We seek the thickness of a film with (100) faces at which ZnAg2SiSe4 (I-4) has a minimum direct gap of 1.35 eV, to within 0.03 eV, and determine it with optB88-vdW calculations in CP2K. A word on the structures: they were relaxed with PBE before the calculations reported here. We are restricted to the settings 6, 9, 12 and 15 Å, since these are the only ones for which calculations can be run.

Starting at 6 Å, we find 1.76 eV. The first run used a setting at one end of the available range, and its value came out too high. Only the settings on one side of it therefore remain, and the next is 12 Å, which gives 1.34 eV. The target of 1.35 eV is thus met within the tolerance, and the search ends.